**In search of the right share of Al replaced by Ga: the refractive index at 589 nm with excitons of AlN (wurtzite)**

The aim here is to find the share of Al replaced by Ga at which AlN (wurtzite) attains a refractive index at 589 nm with excitons of 2.217, to within 0.020. The answer comes from calculations with G0W0+BSE, run in VASP. The geometries were not optimised in these calculations but taken from an earlier relaxation with r2SCAN. Calculations are available only at the following settings: 0, 25, 50, 87.5 and 100 %.

A first calculation at 87.5 % yields 2.335. The result is too high. To learn which way the value moves, a second calculation is made at 100 %, which returns 2.401. A straight line through the last two runs reaches the target at about 65 %. The nearest available setting is 50 %, which gives 2.205. That is close enough to the target of 2.217, so the search stops after three runs.

The table below lists every run described above, in the order in which the runs were carried out.

```
share replaced (%)  refractive index at 589 nm, with excitons
87.5                                                    2.335
100                                                     2.401
50                                                      2.205
```